Selecting one of the crystals that contain niobium by its maximum zone-centre phonon frequency without LO shift

A maximum zone-centre phonon frequency without LO shift of 578.8 cm⁻¹, within 20.0 cm⁻¹, is sought among 11 crystals that contain niobium. Candidates are calculated one after another with PET-OMat-S in UPET.

Each candidate's mean atomic mass is known beforehand, as listed below.

| candidate | mean atomic mass (u) |
|---|---|
| Hf2TiNbO8 (Pmmm) | 52 |
| Nb5Mo3 (R32) | 94 |
| Nb2AlAsS4 (P-3m1) | 52 |
| NbCoSi2 (P4/mmm) | 52 |
| TaNb2CN2 (Imm2) | 68 |
| Ti3NbN4 (I4/mmm) | 37 |
| TiNbMo2 (C2/m) | 83 |
| TaNb2PdSi4 (Pm) | 73 |
| Ti7Nb2 (P-6m2) | 58 |
| TaNb2VN4 (R3m) | 59 |
| TaNbWMo3 (Cmm2) | 124 |

Earlier results for crystals that contain niobium suggest a rule. A higher mean atomic mass mostly comes with a lower maximum zone-centre phonon frequency without LO shift. Candidates were chosen with this in mind. First, NbCoSi2 is tried. It gives a maximum zone-centre phonon frequency without LO shift of 389.6 cm⁻¹. The result is too low. The next crystal, Ti3NbN4, has a lower mean atomic mass of 37 u. It yields 573.3 cm⁻¹. This crystal is therefore the one sought.